Which biaxial strain in the (0001) plane puts the volume per atom of NbMoSe4 (P-6m2) at 20.64 Å³, within 0.05 Å³? Calculations with PBE+D3(BJ) in VASP settle it. Runs are only available at -1.6, -0.8, 0, +0.8 and +1.6 %.

At -0.8 % the result is 20.13 Å³.

So far the result is too low. Because stretching a crystal usually gives it more volume, the setting moves to 0 %, which gives 20.39 Å³.

The last two runs, joined by a straight line, put the target near +0.77 %. The closest available, +0.8 %, gives 20.65 Å³.

That is within the tolerance, so the search stops here.